The biaxial strain in the (0001) plane at which C (R-3m) reaches a target density

The density of C (R-3m) is calculated at several values of biaxial strain in the (0001) plane with rev-vdW-DF2 in Quantum ESPRESSO 7.5, until it reaches 2.32 g/cm³ to within 0.01 g/cm³. Calculations are available only at -4.5, -3, -1.5 and 0 %.

A first run at 0 % yields 2.25 g/cm³. At this stage the result is too low. It is known that stretching a crystal usually lowers its density, so the search moved to -1.5 %, which gave 2.32 g/cm³. This meets the target within the tolerance, so the search is complete after two runs.